The target is a band gap of 0.30 eV for GaSb (zinc blende), within 0.01 eV. The setting to vary is the pressure. Each run uses r2SCAN+SOC in VASP. Only the following settings can be computed: 0, 0.5, 1 and 2 GPa.

The search begins at 2 GPa. This gives 0.43 eV.
An extreme setting was tried first. The value there is too high. Only one direction is left open. Setting 0.5 GPa is run next. It yields 0.23 eV.
Draw a straight line through the last two points. It meets the target near 1.02 GPa. At 1 GPa, the closest setting, we get 0.30 eV.
That lies within the tolerance. The search took three runs.

Below is the complete list of runs, in the order in which they were done.

| pressure (GPa) | band gap (eV) |
|---|---|
| 2 | 0.43 |
| 0.5 | 0.23 |
| 1 | 0.30 |